We ask at which biaxial strain in the (0001) plane the strain normal to the plane of KPd2O3 (R-3m) reaches -0.53 %, within 0.06 %, and answer with PET-OMat-S calculations in UPET 0.3.1. Runs are available at -1, -0.5, +0.5 and +1 % and at no other setting.

The first run, at +1 %, gives -0.64 %.

With the value too low, the study turns to the side that the physics favours, because a crystal that is stretched in a plane usually gets thinner across it. It runs +0.5 % and obtains -0.34 %. Settings +0.5 % and +1 % are neighbours, and their results enclose the target of -0.53 %. Neither result lies within the tolerance, so the search stops without a match. The nearest result belongs to +1 % (-0.64 %), and a straight line between the two reaches -0.53 % at roughly +0.82 %.